### Finding a target minimum direct gap among crystals that contain zirconium

I looked for a crystal with a minimum direct gap of 3.427 eV, within 0.100 eV, among 12 crystals that contain zirconium, working through them one at a time with optB88-vdW in SIESTA 5.4.2. From earlier calculations, the volume per atom of each candidate is already known, as the table below shows.

| candidate | structure | volume per atom (Å³) |
|---|---|---|
| ZrHgCO | P3m1 | 17.53 |
| BaSrZr2O6 | Fm-3m | 14.79 |
| BaZrO3 | cubic perovskite | 15.11 |
| ZrSeS | C2/m | 24.49 |
| ZrTiS4 | P-3m1 | 20.97 |
| ZrHfS4 | P2/m | 22.60 |
| Zr2TiO6 | C222 | 23.39 |
| ZrO2 | P4_2/mnm | 13.05 |
| ZrS2 | CdI2 type | 22.59 |
| SrLiZrNbO6 | F-43m | 13.48 |
| Ba2ZrTiO6 | P4/mmm | 14.02 |
| Zr4Se3S5 | Pm | 24.04 |

Among crystals that contain zirconium, a larger volume per atom has mostly gone with a smaller minimum direct gap in earlier results, which helped decide which candidate to try.

1. To begin with I took Ba2ZrTiO6, which gave 2.303 eV.
2. The value fell short, so I went on to ZrO2, whose volume per atom of 13.05 Å³ is smaller. It came out at 3.434 eV.

This is therefore the crystal the search was meant to find, reached after two runs.